Selecting among crystals of four elements by formation energy

The search looks among 9 crystals of four elements for one with a formation energy of -0.6143 eV/atom, within 0.1000 eV/atom. Candidates are calculated one by one with PBE in VASP.

Earlier calculations give the volume per atom for every candidate, as listed below.

```
candidate,structure,volume per atom (Å³)
Sn8Te3Se3S2,Pmm2,29.8
AlGa2In3Sb6,P1,33.1
Ca4Au2PbBi,R-3m,27.5
AlGaIn2Sb4,R3m,33.3
Ga3In3Sb4P2,Cm,29.6
Zr4Ti3VSi8,Pm,16.2
Mg4ScNbO8,I-4,13.8
LaYV2O6,P4/mmm,11.6
Sr2NbBiSe6,P4/mmm,30.5
```

Among crystals of four elements, a larger volume per atom has mostly gone with a higher formation energy in earlier results. The search uses this to pick the next candidate. The first candidate is AlGa2In3Sb6, with a formation energy of -0.1237 eV/atom. Too high, so the search moves to a smaller volume per atom. Ga3In3Sb4P2, with 29.6 Å³, gives -0.1495 eV/atom. Since the value is above the target, Ca4Au2PbBi is chosen for its smaller volume per atom of 27.5 Å³. Its result is -0.7479 eV/atom. Expected range for the volume per atom: 27.5 Å³ to 29.6 Å³, from the results so far and the search rule. Target: -0.6143 eV/atom. No untried candidate falls inside this range. Nearest computed value: -0.7479 eV/atom, for Ca4Au2PbBi.